Which biaxial strain in the (001) plane gives the target density in Cs3Cu8Se6 (C2/m)

For Cs3Cu8Se6 (C2/m), the density is to be brought to 6.21 g/cm³ within 0.01 g/cm³ by choosing the biaxial strain in the (001) plane. Runs use PBEsol in VASP. The choice is restricted to -0.5, 0, +0.5 and +1 %.

A first run is made at +1 %. It gives 6.16 g/cm³. 0 % is tried next because the value so far is too low and stretching a crystal usually lowers its density. The result is 6.25 g/cm³.

Drawing a straight line through the last two results puts the target near +0.44 %. At +0.5 %, the nearest available, the value is 6.21 g/cm³. The result is within the tolerance. The search is complete after three runs.